### A prescribed lattice parameter a for H9C11O (P-1) and the pressure required to reach it

The aim is to find the pressure that brings the lattice parameter a of H9C11O (P-1) to 7.78 Å, within 0.01 Å. This is done by a sequence of calculations with rVV10 in the unnamed plane-wave code. The settings open to calculation are restricted to 0, 1, 2, 3 and 4 GPa.

The first run, at 0 GPa, gives 8.08 Å.
The value obtained so far is too high. Since pressure usually shortens the lattice parameters, the next run is made at 1 GPa, which gives 7.95 Å.
If the last two runs are joined by a straight line, the target is reached at about 2.3 GPa. The nearest setting that can be used is 2 GPa, where the value is 7.91 Å.
The direction of the last step was correct, but its size was too small. At 3 GPa, further along, 7.83 Å is obtained.
From a straight line through the two most recent results, the target is expected at about 3.6 GPa. At 4 GPa, the closest setting available, 7.78 Å is obtained.
The tolerance is thereby met, and no further runs are needed.

All runs described in the preceding paragraphs are collected in the following table, in the order in which they were performed.

```
pressure (GPa)  a (Å)
0                8.08
1                7.95
2                7.91
3                7.83
4                7.78
```